The question was at which pressure the minimum direct gap of ZnSnO2 (P4mm) comes to 1.56 eV, within 0.02 eV. We answered it with optB88-vdW+U calculations in VASP. The calculations used structures that had previously been relaxed with r2SCAN+rVV10. No setting other than 0, 1.5, 3, 4.5 and 6 GPa is accessible to the calculations.

The first run, at 6 GPa, gave 1.50 eV. At the end of the range, the first run fell short of the target. This leaves only settings on one side as candidates. We therefore turn to 3 GPa. It gives 1.64 eV. Drawing a straight line through the last two results gives about 4.7 GPa for the target. The closest setting available, 4.5 GPa, gave 1.56 eV. This lies within the tolerance of the target value. No further runs are needed.